We look for the strain along [1-100] under uniaxial stress that brings the density of IrRu5 (P-6m2) to 14.180 g/cm³, to within 0.009 g/cm³, with PBEsol calculations run in VASP 6.6.1. The available settings are 0, +0.8, +1.6 and +2.4 %, and no others.

The first run, at 0 %, gives 14.361 g/cm³. The current result is too high. Because stretching a crystal usually lowers its density, the step goes to +1.6 %. It gives 14.237 g/cm³.

A straight line through the last two runs reaches the target near +2.34 %. The nearest available setting is +2.4 %, which gives 14.175 g/cm³. The result is close enough to 14.180 g/cm³, and the search ends here.